## Dependence of the lattice parameter a of ZrHfC2 (R-3m) on the pressure

The aim is to find the pressure at which the lattice parameter a of ZrHfC2 (R-3m) reaches 3.2943 Å, within 0.0020 Å. Calculations with SevenNet-l3i5 in SevenNet are used to answer this. Calculations are available only at the settings 0, 2.5, 5 and 10 GPa.

Starting at 0 GPa, the calculation produces 3.3187 Å.
At this stage the value was too high. It is known that pressure usually shortens the lattice parameters. The search therefore turned to 5 GPa, and the result was 3.2954 Å.
This meets the target of 3.2943 Å within the tolerance, and the search concludes after two runs.